## Finding the pressure that gives Mg2Sn (antifluorite) a chosen lattice parameter a

Our question is at what pressure the lattice parameter a of Mg2Sn (antifluorite) reaches 6.76 Å, allowing a tolerance of 0.01 Å. To answer it, we run calculations with LAK in VASP 6.6.1. Only 0, 0.5, 1 and 1.5 GPa are available as settings for the runs, and any answer must be chosen from among them.

We begin with a first run at 1 GPa, which gives 6.78 Å. Since the result so far is too high and since pressure usually shortens the lattice parameters, the sensible next step is 1.5 GPa. Running it gives 6.76 Å. The result lies within the tolerance, which means the search is finished. Reaching 6.76 Å took two runs.